### Finding the share of Cs replaced by Rb that gives CsBaI3 (Pnma) the wanted lattice parameter c

For CsBaI3 (Pnma), the aim was to find the share of Cs replaced by Rb at which the lattice parameter c reaches 20.009 Å, to within 0.030 Å. The calculations were made with PBEsol in GPAW. The calculations can only be carried out at 25, 50, 75 and 100 %, so the answer is limited to these settings.

The calculation at 75 %, the first of the series, gave 19.606 Å. The result is too low, but a single run cannot indicate the direction. A second run at 50 % gave 19.801 Å.

A linear estimate from the last two runs places the target at about 23 %. I ran the nearest available setting, 25 %, and obtained 20.027 Å. With this result the target is met within the tolerance, after three runs.